## Search among crystals of space group P-6m2 for a prescribed degree of spin polarisation near the Fermi level

The search concerns which of 10 crystals of space group P-6m2 has a degree of spin polarisation near the Fermi level of 32 % to within 2 %. Candidates are evaluated one by one using PBE in GPAW 26.7.0. All calculations were carried out on structures previously relaxed with rev-vdW-DF2.

The mean atomic mass of each candidate, known beforehand, is listed below.

```
candidate  mean atomic mass (u)
MoPI                         85
CrPI                         70
TaFeSe4                      92
MoPF                         49
VWTe2S2                      92
VTeSe                        86
VMoS4                        46
VMoSe4                       77
FeSbSe4                      82
VWTe2Se2                    108
```

The choice of candidates is guided by earlier results for crystals of space group P-6m2, in which those with a higher mean atomic mass mostly show a lower degree of spin polarisation near the Fermi level.

Calculation of the first candidate, CrPI, gives 57 %. A higher mean atomic mass is sought next because the value is too high, and VWTe2Se2, with a mean atomic mass of 108 u, gives 14 %. A lower mean atomic mass is sought next because the value is too low, and VTeSe, with a mean atomic mass of 86 u, gives 27 %. Taking a straight line through the preceding two results, a mean atomic mass near 78 u is predicted. Among the remaining crystals, VMoSe4 (77 u) is nearest and yields 31 %. The target of 32 % is thus met by this crystal, and no further candidates were examined.